Using PBEsol in Quantum ESPRESSO, we look for the biaxial strain in the (0001) plane at which Si3N4 (P6_3/m) reaches a mean nearest-neighbour distance of 1.746 Å, allowing 0.001 Å either way. Only a fixed set of settings is available for runs, namely -1, -0.5, 0, +0.5 and +1 %.

The first run, at 0 %, gives 1.737 Å. We know that stretching a crystal usually moves its atoms apart. With the current value too low, that points toward +0.5 %, which comes out at 1.741 Å. A straight line through the last two runs reaches the target at about +1.12 %. The nearest available setting is +1 %, which gives 1.746 Å. That lands within the tolerance, so we are done after three runs.